# Adjusting the strain along [010] under uniaxial stress to obtain a chosen density for TaNbMo2S8 (Pm)

To find the strain along [010] under uniaxial stress at which TaNbMo2S8 (Pm) has a density of 5.337 g/cm³, within 0.006 g/cm³, a series of rVV10 calculations was run in the unnamed plane-wave code. Runs can be performed at -3.6, -2.4, -1.2 and 0 %, and at no settings in between.

The search begins at 0 %, with a result of 5.220 g/cm³.

At this point the result is too low. It is known that stretching a crystal usually lowers its density. This points the search toward -1.2 %, where the value is 5.257 g/cm³.

A straight line through the last two runs reaches the target at about -3.8 %. The nearest available setting is -3.6 %, which gives 5.337 g/cm³.

This meets the target of 5.337 g/cm³ within the tolerance, so the search stops after three runs.